# Looking through crystals that contain arsenic for the right volume per atom

Among 8 crystals that contain arsenic, I looked for one with a volume per atom of 31.331 Å³, within 0.500 Å³, calculating one at a time with PET-OMat-S in UPET 0.3.1. Below is the mean atomic mass of each candidate, which was known beforehand.

```
candidate   structure  mean atomic mass (u)
Hf3As4          I-43d                   119
B2AsN              Cm                    28
Zn2As2O7         C2/m                    36
Cd3BiAs2P       P-6m2                   104
GaIn3AsP3          Cm                    73
Fe3NiSbAs7         Pm                    73
AlInBAs3           Cm                    63
AlB3Bi2As2         Cm                    78
```

To choose, I relied on what earlier results show for crystals that contain arsenic: where the mean atomic mass is higher, the volume per atom is mostly larger too.

The first candidate was AlInBAs3, and its volume per atom came out as 21.615 Å³. The value was below the target. Going to a higher mean atomic mass meant Cd3BiAs2P, at 104 u, which gave 31.291 Å³. That puts it within the tolerance, so I stopped the search with this crystal.